The question addressed is at which biaxial strain in the (0001) plane the density of ScZnAlO4 (R3m) comes to 4.533 g/cm³, within 0.008 g/cm³. It is answered with PBEsol calculations in VASP. Only the settings -3, -2, -1 and 0 % are available for runs.

At -1 %, a value of 4.477 g/cm³ is obtained in the first run. Because stretching a crystal usually lowers its density, and the value so far is too low, the search was moved to -3 %. A value of 4.587 g/cm³ was found. A straight-line estimate through the last two points gives about -2.0 %. The nearest available setting is -2 %, and it yields 4.530 g/cm³. With 4.530 g/cm³ at -2 %, the target is reached.

All runs are reported below in the sequence in which they were performed.

| strain (%) | density (g/cm³) |
|---|---|
| -1 | 4.477 |
| -3 | 4.587 |
| -2 | 4.530 |